Here we search for the biaxial strain in its plane that brings the electron affinity of SnSb2Te4 (single layer) to 4.16 eV within 0.03 eV, using PBE in VASP 6.6.1. Keep in mind that runs are possible only at -1.2, 0, +1.2 and +2.4 %.

Our first calculation is at 0 %. It gives 4.33 eV. Too high. With only one point we do not yet know which way to move, so we run at +1.2 % and get 4.50 eV. From the last two runs, a straight line suggests -1.2 %. We take the nearest available setting, -1.2 %, and obtain 4.16 eV. This is close enough to 4.16 eV, so the search is complete after three runs.